This search asks which share of Br replaced by Cl gives Rb2InAgBr6 (Fm-3m) a mean nearest-neighbour distance of 2.8032 Å, with a tolerance of 0.0060 Å. The answer comes from a series of calculations with revPBE+D3(BJ) in CP2K 2026.2. Only 0, 16.7, 50, 83.3 and 100 % are available as settings for the runs, and any answer must be chosen from among them.

A first run at 16.7 % gives us 2.8928 Å.
So far the result is too high. With only one point we do not know which way the setting should move, so a second run at 0 % follows, giving 2.9513 Å.
The last two runs define a straight line that crosses the target at around 42 %. At 50 %, the closest setting to that, the result is 2.8436 Å.
From a linear estimate based on the latest two runs, the target should be reached at about 69 %. We choose 83.3 % as the nearest setting and obtain 2.8047 Å.
This is close enough to 2.8032 Å to count as a match, so no further runs are needed. In total we made four runs.